The task is to find the share of Cd replaced by Zn that gives CdTe (zinc blende) a lattice parameter a of 6.3462 Å, to within 0.0200 Å. The lattice parameter a is calculated with PBE+D3 in CP2K 2026.2. Runs are possible at 0, 25, 50, 75 and 100 % and at no other setting.

The search starts at 75 %, where the value is 6.2411 Å. The first result is too low. A second run at 100 % is needed to see the trend, and it gives 6.1342 Å. By a linear estimate, the target lies at about 50 %. The closest setting we can use is 50 %, which gives 6.3468 Å. The result falls within the tolerance around the target. The search is complete after three runs.